Which of 13 crystals of space group P-4m2 has an elastic constant C13 of 68 GPa, within 5 GPa? The elastic constant C13 is calculated with PET-MAD-S 1.6 in UPET, one candidate at a time. The mean nearest-neighbour distance of each candidate is known from earlier calculations and is listed below.

```
candidate   mean nearest-neighbour distance (Å)
GaInSb2                                  2.7168
CsZrCuN2                                 2.3266
MgCdSe2                                  2.5953
Co2BrN                                   1.9789
AlIn5P6                                  2.5130
InCuSe2                                  2.4726
Ti2CuAuSi4                               2.5741
SiGe2Pb                                  2.5186
Zr2AlSb3                                 2.9183
GaAlN2                                   1.9074
InBN2                                    1.7783
AlInP2                                   2.4263
RbMgInP2                                 2.7710
```

As a guide, earlier data on crystals of space group P-4m2 show that the elastic constant C13 is mostly lower for those whose mean nearest-neighbour distance is larger.

Candidate 1 is AlIn5P6, and the result is 53 GPa. Since the value falls short of the target, a crystal with a smaller mean nearest-neighbour distance is chosen next. This is AlInP2, at 2.4263 Å, which gives 56 GPa. Drawing a straight line through the two latest results gives a mean nearest-neighbour distance of roughly 2.0795 Å. Among the candidates left, Co2BrN (1.9789 Å) is closest and gives 70 GPa. Co2BrN meets the target with 70 GPa, after three runs.